Finding the strain along [010] under uniaxial stress at which MnCd2Te3 (Cm) reaches a target volume per atom

I ask at which strain along [010] under uniaxial stress the volume per atom of MnCd2Te3 (Cm) reaches 32.47 Å³, within 0.01 Å³, and answer this with PBEsol calculations in GPAW. The settings available to me were 0, +1, +2 and +3 %, and I have no results in between.

I begin at +1 %, where I find 32.31 Å³. At this point my result was too low. It is known that stretching a crystal usually gives it more volume, so the next setting I chose was +3 %, and it yielded 32.47 Å³. This matches the target of 32.47 Å³ within the tolerance, so I stopped the search after two runs.